Using PBE in VASP 6.6.1, I searched 10 crystals of space group I2_12_12_1 that contain phosphorus for a band gap of 0.201 eV, within 0.050 eV, one calculation at a time.

Here is the mean atomic mass of each candidate, known in advance:

```
candidate   mean atomic mass (u)
Al4AsP3                     34.5
ZnGeAsP                     61.0
AlGaAsP                     50.7
ZnPbAsP                     94.6
AlInAsP                     61.9
AlGa3As2P2                  56.0
In4AsP3                     78.4
CdSnAsP                     84.3
ZnSiAsP                     49.8
ZnSnAsP                     72.5
```

Earlier results for crystals of space group I2_12_12_1 that contain phosphorus show that those with a higher mean atomic mass mostly have a smaller band gap, and I used this to guide my choice.

First up is ZnSiAsP, with a band gap of 1.202 eV. That is too high, so next comes a crystal with a higher mean atomic mass: In4AsP3, with 78.4 u. It gives 0.180 eV. This is the crystal I was looking for, and the search ends after two runs.